This search finds the share of Ge replaced by Si for which Ge3N4 (P6_3/m) reaches a mean nearest-neighbour distance of 1.739 Å, with a tolerance of 0.002 Å. Runs use MACE-MPA-0+D3(BJ) in MACE. Permitted settings for the runs are 0, 33.3, 50, 83.3 and 100 %. Intermediate values are not available.

Starting at 50 % gives 1.762 Å. The value is above target. To find the direction, the next run is at 83.3 %: 1.738 Å. This is close enough to 1.739 Å. The search is complete. Between the runs, interpolation gives about 81.9 % for exactly 1.739 Å.